The goal here is to find, among 11 crystals that contain carbon, one with a bulk modulus of 112.2 GPa, within 8.0 GPa. Candidates were calculated one after another with PBE in the unnamed code.

Earlier calculations give the following values of formation energy for the candidates.

| candidate | structure | formation energy (eV/atom) |
|---|---|---|
| Ta2NbC3 | P-3m1 | -0.65 |
| HfTa2C3 | Immm | -0.79 |
| SiSn3C4 | Amm2 | 0.60 |
| ZrNbCN | P4mm | -1.06 |
| Ga2CO | P3m1 | -0.46 |
| Nb3CN2 | P-6m2 | -0.86 |
| Ta3WMoC5 | Imm2 | -0.33 |
| HfTa2Mo2C5 | C2/m | -0.45 |
| TiSi8SnC10 | R3m | -0.04 |
| CoAuSe2C2 | Pc | 0.75 |
| Ge7C | P-43m | 0.30 |

Among crystals that contain carbon, a higher formation energy has mostly gone with a lower bulk modulus in earlier results, and the search uses this. The first candidate is ZrNbCN, whose bulk modulus comes out at 258.2 GPa. The result lies above the target. We therefore moved to a higher formation energy and tried TiSi8SnC10 (-0.04 eV/atom), which gives 193.2 GPa. Above the target, so the search turns to a higher formation energy. For SiSn3C4, with a formation energy of 0.60 eV/atom, the result is 139.7 GPa. That is too high, so a crystal with a higher formation energy comes next: CoAuSe2C2, with a formation energy of 0.75 eV/atom. It gives 111.1 GPa. The search is finished: this is the crystal that was sought, found after four runs.